Among 14 crystals that contain molybdenum, we look for one whose transverse speed of sound equals 1.3 km/s to within 0.1 km/s. The transverse speed of sound is calculated with PET-OMat-S in UPET 0.3.1, one candidate after another.

Each candidate's volume per atom is already available from earlier calculations, and the table below sets these values out.

```json
[
  {"candidate": "Cr2W3MoN6", "structure": "R3", "volume per atom (Å³)": 9.5},
  {"candidate": "Ti3Mo5", "structure": "Im-3m", "volume per atom (Å³)": 15.7},
  {"candidate": "W3Mo5N8", "structure": "P3m1", "volume per atom (Å³)": 10.2},
  {"candidate": "Al10WMo", "structure": "P321", "volume per atom (Å³)": 15.4},
  {"candidate": "TaCo2Mo", "structure": "Cmmm", "volume per atom (Å³)": 13.5},
  {"candidate": "Ti3Ni2Mo", "structure": "P4/mmm", "volume per atom (Å³)": 14.4},
  {"candidate": "WMoGe", "structure": "R3m", "volume per atom (Å³)": 16.0},
  {"candidate": "VMoN2", "structure": "P-6m2", "volume per atom (Å³)": 9.4},
  {"candidate": "WMoO6", "structure": "Fm-3m", "volume per atom (Å³)": 14.1},
  {"candidate": "HfTiV2Mo8", "structure": "Pmm2", "volume per atom (Å³)": 16.9},
  {"candidate": "V5MoN6", "structure": "P-6m2", "volume per atom (Å³)": 8.9},
  {"candidate": "HfTi2MoSi4", "structure": "Pm", "volume per atom (Å³)": 15.2},
  {"candidate": "Ru5Mo3", "structure": "R32", "volume per atom (Å³)": 14.8},
  {"candidate": "TiCo2Mo", "structure": "Cmmm", "volume per atom (Å³)": 13.0}
]
```

Earlier results for crystals that contain molybdenum show that those with a larger volume per atom mostly have a lower transverse speed of sound, and this guides our choice among the candidates.

Our first choice is Cr2W3MoN6, for which we obtain 4.3 km/s. Since the result is too high, Ti3Mo5 comes next. Its volume per atom of 15.7 Å³ is larger. The calculation gives 1.3 km/s. This crystal thus meets the target of 1.3 km/s within the tolerance, and the search is complete after two runs.